## A density target and a screen of crystals that contain silicon

Among 15 crystals that contain silicon, which one reaches a density of 6.758 g/cm³, within 0.300 g/cm³? Candidates are calculated one by one with r2SCAN in VASP.

Each candidate's mean atomic mass is already available and listed here.

```
candidate              mean atomic mass (u)
Zr2TiWSi4 (Pmm2)                         66
TaW2Si3Ge3 (I4mm)                        95
Si5Ge4PbC2 (Cm)                          55
NaAlSi (P4/nmm)                          26
Ti3W2MoSi3 (I4mm)                        77
ZrNbRu2Si2 (Pm)                          74
CdSiSb2 (I-42d)                          96
NiPt3Si4 (Pm)                            95
CoCu2SiS4 (I-42m)                        43
Zn4SiPb3As8 (C2)                         94
Si3Bi4 (P-43m)                          131
Hf2TiSiO8 (Cmm2)                         47
MnHgSi (half-Heusler)                    95
CoSi (NiAs type)                         44
Mg4HfSiO8 (C2/m)                         31
```

Earlier results for crystals that contain silicon show that those with a higher mean atomic mass mostly have a higher density, which helps guide the choice.

Starting with ZrNbRu2Si2, the result is 8.012 g/cm³. To bring the value down, Si5Ge4PbC2 is next, as its mean atomic mass is lower (55 u). The result is 4.926 g/cm³. Drawing a straight line through the last two points, the target sits near a mean atomic mass of 66 u. The closest remaining candidate is Zr2TiWSi4 at 66 u, which gives 6.581 g/cm³. It falls within the tolerance, so the crystal has been found.